Suppose we want the density of SiGe3Sn2N8 (Cm) to be 6.51 g/cm³, give or take 0.01 g/cm³. What biaxial strain in the (001) plane is needed? Calculations with PBEsol, using the unnamed code, will tell us. Only the following settings are available for the runs: 0, +0.5, +1 and +1.5 %.

Our first calculation is at 0 %. The result is 6.56 g/cm³.

So far the value is too high. Since stretching a crystal usually lowers its density, the next setting to try is +0.5 %, which gives 6.51 g/cm³.

This lies within the tolerance, so the search is finished after two runs.